The goal is a product of resistivity and mean free path of 24.295 ×10⁻¹⁶ Ω m² for WC (WC type), within 0.080 ×10⁻¹⁶ Ω m². We vary the biaxial strain in the (0001) plane and calculate with PBEsol in GPAW. Calculations are available only at 0, +1, +2 and +3 %.

A first run at 0 % yields 24.729 ×10⁻¹⁶ Ω m².

The search began at an end of the available settings. That result exceeds the target. The next candidate is +2 %, on the only side left. It yields 23.515 ×10⁻¹⁶ Ω m².

A linear estimate from the last two runs gives about +0.7 %. We run at +1 %, the closest setting, and obtain 24.286 ×10⁻¹⁶ Ω m².

The tolerance is met, and the search ends here.

All runs described above are listed below in order.

\begin{tabular}{lr}
\hline
strain (\%) & resistivity × mean free path (×10⁻¹⁶ Ω m²) \\
\hline
0 & 24.729 \\
2 & 23.515 \\
1 & 24.286 \\
\hline
\end{tabular}